The question is simple to state: what share of Te replaced by Se gives Zn4Cd2Te3S3 (Cm) a lattice parameter c of 11.908 Å, to within 0.020 Å? Calculations with MACE-MPA-0 in MACE 0.3.16 provide the answer. For this question, I am limited to 0, 33.3, 66.7 and 100 %.

My first run is at 0 %. The result is 12.055 Å. Since I began at an extreme setting and the value was too high, every remaining candidate lies on one side of it. I therefore move to 33.3 % and obtain 11.921 Å. That meets the tolerance, and the search is complete.